**Locating the biaxial strain in the (001) plane at which CaZnSn2O4 (I4mm) reaches a target in-plane stress**

Calculations with PBE+D3(BJ) in VASP determine the biaxial strain in the (001) plane at which CaZnSn2O4 (I4mm) has an in-plane stress of -2.6 GPa, to within 0.2 GPa. Runs are available only at -2, -1, +1 and +2 %.

At -1 % the result is -1.3 GPa. Current result: too high. Because more stretching needs more tensile stress, the search moves to -2 %. Result: -2.7 GPa. The run at -2 % meets the target of -2.6 GPa with -2.7 GPa, after two runs. Interpolation between runs puts exactly -2.6 GPa at about -1.93 %.